We look for the biaxial strain in the (010) plane at which W3MoSe8 (Pmm2) has a band gap of 0.607 eV, within 0.020 eV, using optB88-vdW calculations in SIESTA 5.4.2. The structures used here had first been relaxed with rev-vdW-DF2. Calculations are available only at the following settings: -1.5, 0, +1.5 and +3 %.

At -1.5 %, the result is 1.016 eV.
Starting at an extreme setting gave a value above the target. The remaining candidates therefore all lie on one side, and +1.5 % is tried next. The result is 0.852 eV.
The direction was right, the step too small. A run at +3 %, further on, gives 0.618 eV.
With this value inside the tolerance, no further runs are needed.